Our goal was a transverse strain of 0.481 %, within 0.060 %, for TiRu2WO8 (P2/m). The question was which strain along [001] under uniaxial stress gave this, and we found out by calculation with r2SCAN in VASP. We could only run calculations at -1.5, -0.75, +0.75 and +1.5 %, so we limited the search to these settings.

The first run, at +0.75 %, gave -0.326 %. We were too low at this stage. Since a crystal that is stretched in one direction usually shrinks across it, we moved to -1.5 %, on the side that should correct this. That run gave 0.605 %.

The runs at -1.5 % and +0.75 % bracketed the target. We picked -0.75 % between them and got 0.303 %. No available setting gave a value within the tolerance. The target of 0.481 % was between the results for -1.5 % and -0.75 %, and since these two were neighbours, there was nothing left to test between them. We recorded -1.5 % as the closest, with 0.605 %, and noted that a straight line between the two results crossed the target at about -1.19 %.